# Finding the pressure at which Si3SnC2 (I-4m2) reaches a given volume per atom

In this exercise we look for the pressure at which Si3SnC2 (I-4m2) has a volume per atom of 15.58 Å³, within 0.10 Å³. The calculations are done with PBE in VASP. In this exercise the calculations can be carried out only at the settings 0, 5, 10 and 20 GPa, so the answer must be chosen from among these values.

We begin at 10 GPa and obtain 14.25 Å³.

So far the value is too low. Since pressure lowers the volume per atom, the next setting should lie on the side that corrects this, and we therefore try 0 GPa, which gives 15.57 Å³.

This falls within the tolerance, and with it the search ends after two runs in all.